**Worked exercise: finding the biaxial strain in the (0001) plane that gives SiC (P6_3mc) a chosen effective hole mass**

We want the biaxial strain in the (0001) plane at which SiC (P6_3mc) has an effective hole mass of 0.751 mₑ. A deviation of up to 0.005 mₑ is acceptable. The calculations use PBE in FLEUR MaX-R8.1. The geometries used here come from an earlier relaxation with PBEsol. The allowed settings are -3.6, -2.4, -1.2 and 0 %, and no others.

Start with a run at 0 %. This gives 0.623 mₑ. A first result below the target at the outermost setting leaves only one direction open. The search therefore turns to -2.4 % and finds 0.739 mₑ. We keep going in the same direction, to -3.6 %. The value there is 0.751 mₑ. This lies within the tolerance, so we are done.